## Choice of biaxial strain in its plane to reach a specified electron affinity for Hf3TeSe5 (single layer)

Using SIESTA 5.4.2 with PW91, a series of runs is made to locate the biaxial strain in its plane at which the electron affinity of Hf3TeSe5 (single layer) matches 4.960 eV to within 0.006 eV. The crystal structures were relaxed beforehand with PBE, a different method from the one used for the values here. Only the settings -1.2, 0, +1.2 and +2.4 % are available for these runs.

The first run, at 0 %, gives 4.977 eV. Too high so far. A second run, needed to establish the direction, is made at −1.2 % and returns 5.008 eV. Fitting a straight line to the last two results puts the target at roughly +0.7 %. The closest setting that can be used is +1.2 %, and it gives 4.947 eV. None of the available settings gives a result within tolerance. The nearest is +1.2 %, at 4.947 eV. The target, 4.960 eV, lies between the results for the neighbouring settings 0 % and +1.2 %, and a straight line between these reaches it at about +0.7 %.